The task is to find the biaxial strain in the (001) plane at which ScGaInN3 (Imm2) has a density of 5.28 g/cm³. A deviation of 0.01 g/cm³ is allowed. Each run uses PET-OMat-S in UPET 0.3.1. The runs are limited to -2.4, -1.2, 0, +1.2 and +2.4 %.

The first setting tried is 0 %. It yields 5.32 g/cm³. The last result was too high. The next step follows from the fact that stretching a crystal usually lowers its density. We therefore try +2.4 %. The run gives 5.24 g/cm³. A straight line through the last two runs reaches the target at about +1.2 %. The nearest available setting is +1.2 %. It gives 5.28 g/cm³. This result matches 5.28 g/cm³ within the tolerance. So the search is complete.